# Pressure needed to reach a target lattice parameter c in AlGa5Sb6 (P3m1)

For AlGa5Sb6 (P3m1), the question is which pressure gives a lattice parameter c of 21.07 Å, within 0.04 Å. Calculations with PBE, run in VASP, are used to answer it. The data set covers the settings 0, 1.5, 3, 4.5 and 6 GPa and no others.

We begin at 0 GPa, where the calculation gives 21.50 Å.

Because pressure usually shortens the lattice parameters, a result that is too high tells us which side to search on. The next run uses 1.5 GPa and gives 21.27 Å.

The last two results, joined by a straight line, reach the target at about 2.8 GPa. Taking the nearest available setting, 3 GPa, gives 21.08 Å.

That result is close enough to the target of 21.07 Å, and no further runs are needed.